## Searching among crystals of space group Pmc2_1 for a given minimum direct gap

Calculations with PBE in CP2K are used to find which of 10 crystals of space group Pmc2_1 reaches a minimum direct gap of 0.405 eV, within 0.080 eV. We go through the candidates one by one. These results rest on structures relaxed with PBEsol, which is another method than the one used here. The mean atomic mass of every candidate is known beforehand and is shown below.

| candidate | mean atomic mass (u) |
|---|---|
| Pb2TeSe | 155 |
| MgSnO2 | 44 |
| MgZnO2 | 30 |
| HfWO5 | 63 |
| Cd2TeSe | 108 |
| SrTaNO2 | 63 |
| WSnO5 | 55 |
| AlBN2 | 16 |
| GaInN2 | 53 |
| NbGaO4 | 38 |

Earlier results for crystals of space group Pmc2_1 show that those with a higher mean atomic mass mostly have a smaller minimum direct gap. We use this to guide the choice.

We start the search with HfWO5 and obtain 2.612 eV. Too high. To bring the value down, we move to a higher mean atomic mass. The next candidate is Cd2TeSe with 108 u, and it gives 0.599 eV. That is too high, so next we pick a crystal with a higher mean atomic mass: Pb2TeSe, at 155 u. It gives 0.398 eV. We are now within the tolerance, so this is the crystal the search was meant to find.